Which of the crystals of space group R3m that contain germanium has the wanted volume per atom?

The goal here is to find, among 14 crystals of space group R3m that contain germanium, a crystal with a volume per atom of 23.3 Å³, within 0.8 Å³. Each candidate is calculated separately with PBE in the unnamed code.

Here are the candidates with their mean atomic mass, which is known in advance.

```
candidate  mean atomic mass (u)
SiGe3                      61.5
Ge3P5                      46.6
Rb2Ge                      81.2
GeSnP6                     47.1
Na3YbGeSe                  65.6
PtGe                      133.9
Mg2GeN2                    29.9
Ge2Se                      74.7
MgGeSb2                    85.1
Ge3SnTe4                  105.9
AlGeSbH2                   44.7
GeSn3Te4                  117.4
Li3GeN                     21.5
GeSb2Te4                  118.1
```

Among crystals of space group R3m that contain germanium, earlier results suggest that the volume per atom is mostly larger when the mean atomic mass is higher. The search makes use of this trend.

The first candidate is MgGeSb2, with a volume per atom of 32.9 Å³.

Since the result is above the target, we look for a lower mean atomic mass. SiGe3, at 61.5 u, gives 22.9 Å³.

The result for SiGe3 is 22.9 Å³, which meets the target. This ends the search.